### Search over pressure for a target lattice parameter a in Si (P6_3/mmc)

The objective was a lattice parameter a of 3.729 Å (tolerance 0.005 Å) for Si (P6_3/mmc), adjusted through the pressure. Runs were done in Quantum ESPRESSO 7.5 with PBEsol. No runs could be made outside the settings 0, 2, 4 and 8 GPa.

At 4 GPa, the initial run yielded 3.773 Å. Because pressure usually shortens the lattice parameters, and because the value so far was too high, the search continued with 8 GPa. This run gave 3.730 Å. This satisfied the target value, 3.729 Å, within the tolerance. The search was stopped after two runs.